Search among crystals that contain chlorine for a wanted effective electron mass

The question was which of 9 crystals that contain chlorine would give an effective electron mass of 0.440 mₑ, with a tolerance of 0.010 mₑ. Candidates were calculated one after the other with LDA in SIESTA. Before these calculations, the structures were relaxed with r2SCAN. The table below gives the band gap for each candidate, taken from calculations made earlier.

| candidate | band gap (eV) |
|---|---|
| CsTlSnCl6 (F-43m) | 2.287 |
| CsRbAgBiCl6 (F-43m) | 1.629 |
| MgHCl (P6_3/mmc) | 2.650 |
| CsRbAgAsCl6 (F-43m) | 1.059 |
| K3SbCl6 (Fm-3m) | 3.209 |
| Cs2SnCl6 (Fm-3m) | 2.418 |
| Cs3TlSn2Cl12 (P-4m2) | 2.348 |
| Ga4Cl7 (R-3m) | 2.828 |
| K3PCl6 (Fm-3m) | 2.856 |

Previous results for crystals that contain chlorine pointed to a larger effective electron mass in those with a larger band gap, and this served as the guide for the search.

First, Cs3TlSn2Cl12 was calculated, giving an effective electron mass of 0.534 mₑ. Because the last result was too high, CsRbAgBiCl6, with a smaller band gap of 1.629 eV, was calculated next and gave 0.352 mₑ. The value fell short of the target, so the search turned to a crystal with a larger band gap, CsTlSnCl6 at 2.287 eV. The result was 0.500 mₑ. The search was closed after three runs without a result. Judging by the computed values and the rule used to choose candidates, the wanted band gap lay between 1.629 eV and 2.287 eV. None of the untried candidates had a band gap in that interval. CsTlSnCl6's value of 0.500 mₑ was the closest one reached.